Selecting from crystals that contain manganese by maximum zone-centre phonon frequency without LO shift

Which of 11 crystals that contain manganese has a maximum zone-centre phonon frequency without LO shift of 273.76 cm⁻¹, within 5.00 cm⁻¹? We calculate the maximum zone-centre phonon frequency without LO shift with LDA in VASP 6.6.1, one candidate at a time.

For each candidate, the volume per atom is already known from previous calculations. The table collects these values.

\begin{tabular}{lrr}
\hline
candidate & structure & volume per atom (Å³) \\
\hline
MnCrGa2 & Heusler & 12.343 \\
MnAu & CsCl type & 14.765 \\
MnAg & CsCl type & 14.933 \\
MnCrGe2 & Heusler & 12.229 \\
MnCo2Ge & Heusler & 11.023 \\
MnCrAl2 & Heusler & 12.481 \\
MnZn2Ni & P4/mmm & 11.592 \\
MnSe & rock salt & 16.495 \\
Mn2AuPd & Heusler & 14.464 \\
MnNi & P4/mmm & 11.306 \\
MnCo2Si & Heusler & 10.472 \\
\hline
\end{tabular}

The choice of the next candidate follows a trend seen in earlier results for crystals that contain manganese: a larger volume per atom mostly comes with a lower maximum zone-centre phonon frequency without LO shift.

We begin with Mn2AuPd, which gives 202.96 cm⁻¹. Too low a value calls for a smaller volume per atom. With 11.592 Å³, MnZn2Ni fits, and its calculation yields 282.30 cm⁻¹. The last two results, joined by a straight line, point to a volume per atom of about 11.901 Å³. Of the candidates left, MnCrGe2 (12.229 Å³) comes closest, and its calculation returns 236.91 cm⁻¹. After three runs, the search ends without a match. The results so far, together with the rule that guides the search, place the wanted crystal at a volume per atom between 11.592 Å³ and 12.229 Å³, but none of the untried candidates falls in that range. The closest result belongs to MnZn2Ni, at 282.30 cm⁻¹.